### Finding the share of Y replaced by Sc that gives YSb (rock salt) a chosen density

At which share of Y replaced by Sc does the density of YSb (rock salt) come to 5.84 g/cm³, within 0.02 g/cm³? Calculations with PET-OMAD-S in UPET give the answer. Results can be looked up for the settings 0, 25, 50, 75 and 100 %, but not for any intermediate setting.

The search begins with a run at 50 %. The result is 5.88 g/cm³. The result is above the target. A single run does not tell us the direction, so a second one follows at 25 %, giving 5.99 g/cm³. The value moved in the wrong direction. A run on the other side, at 75 %, gives 5.76 g/cm³. The target of 5.84 g/cm³ lies between the results for 50 % and 75 %, two neighbouring settings, and neither comes close enough. The best available is 50 % at 5.88 g/cm³. Interpolating linearly between them puts the target at roughly 58 %.